**Determination of the biaxial strain in the (111) plane at which CsI (rock salt) attains a target birefringence**

The question addressed here was at which biaxial strain in the (111) plane the birefringence of CsI (rock salt) would equal -0.0046 to within 0.0007. It was answered with PBEsol calculations in VASP. The grid of settings comprised 0, +1, +2 and +3 % only.

The initial setting was 0 %, giving 0.0000. A value that was too high came from the first run, which used an extreme setting. The remaining settings all lay on one side, so +1 % was taken next, with a result of -0.0050. With this result inside the tolerance, the search ended. Interpolation between the runs placed exactly -0.0046 at about +0.92 %.